We look for a crystal among 13 crystals that contain nitrogen whose minimum direct gap is 3.471 eV, within 0.100 eV. The minimum direct gap is calculated with PBEsol, using the unnamed plane-wave code, for one candidate after the other. From earlier calculations, the candidates have the following values of mean nearest-neighbour distance.

| candidate | structure | mean nearest-neighbour distance (Å) |
|---|---|---|
| Mg2SiSnN4 | I-4 | 1.885 |
| Si3Ge3N8 | Cc | 1.756 |
| Ga3InN4 | P3m1 | 1.963 |
| AlGaIn4N6 | P3m1 | 2.031 |
| Ca3LiMgB3N6 | R-3m | 1.718 |
| Lu2Sc2Ga2InN7 | Imm2 | 2.192 |
| Al2InN3 | P6_3mc | 1.924 |
| Sc5GaN6 | P-3m1 | 2.208 |
| BN | zinc blende | 1.561 |
| GaInC3N6 | R3c | 1.389 |
| YMgGaSnN4 | Pm | 2.042 |
| GaInN2 | P-3m1 | 2.068 |
| SiC2N4 | Pn-3m | 1.274 |

For crystals that contain nitrogen, a larger mean nearest-neighbour distance has mostly gone together with a smaller minimum direct gap in earlier results, and this helps us decide which candidate to try.

The first candidate is Al2InN3, with a minimum direct gap of 1.279 eV. Too low. The next choice is BN, with a smaller mean nearest-neighbour distance of 1.561 Å, and it yields 8.807 eV. The linear estimate from the last two results is a mean nearest-neighbour distance of about 1.818 Å. The closest remaining candidate is Si3Ge3N8, with 1.756 Å, and it yields 3.498 eV. With a result this close to 3.471 eV, this crystal is the answer, found after three runs.